# Search over pressure for a target lattice parameter b of KAlTeS (Pmm2)

This section records a search for the pressure at which the lattice parameter b of KAlTeS (Pmm2) equals 4.08 Å to within 0.01 Å. All runs used PBEsol in GPAW 26.7.0. The answer has to come from runs at 0, 1.5, 3 and 4.5 GPa, as I cannot run at any other setting.

I started at 0 GPa, which gives 4.22 Å.

So far the value is too high. Since pressure usually shortens the lattice parameters, I moved to 1.5 GPa, which gives 4.14 Å.

The linear estimate from the last two runs is about 2.6 GPa. I used 3 GPa, the nearest setting available, and it gives 4.07 Å.

With this result the search is finished, after three runs in total.